**Screening of films with (100) faces for a target ionisation energy**

Calculations with PBE+D3(BJ) in SIESTA are used to find, among 12 films with (100) faces, one with an ionisation energy of 7.280 eV within 0.100 eV. Each calculation treats a single candidate. Before these calculations, the structures were relaxed with PBE.

The following table lists the candidates together with their band gap, taken from earlier calculations.

```
candidate,crystal structure,film,band gap (eV)
K4I2O(100),I4/mmm,10.7 Å,1.45
B2Te5(100),I4/m,16.0 Å,0.59
ZnCd2Te3(100),I-4m2,6.8 Å,1.67
ZnCd2Se3(100),I-4m2,4.3 Å,2.21
ZnSiN2(100),Pna2_1,10.6 Å,2.05
SiGeO4(100),P2_1,8.8 Å,4.08
Ga2TeS2(100),I4_1md,14.5 Å,1.79
CdSO4(100),Pmn2_1,16.4 Å,2.71
MgZnO2(100),Pmn2_1,5.0 Å,2.34
InAlN2(100),Pna2_1,8.6 Å,1.02
Al3Ga2As5(100),I-4m2,4.1 Å,1.88
Al2Ga3Sb5(100),I-4m2,8.8 Å,0.69
```

The selection relies on a trend found earlier for films with (100) faces: a larger band gap mostly accompanies a higher ionisation energy.

For Ga2TeS2(100), the first candidate, the calculation gives 5.210 eV. Too low a result calls for a larger band gap. The candidate CdSO4(100), at 2.71 eV, gives 7.328 eV. With this result the search among the crystals is complete, after two runs.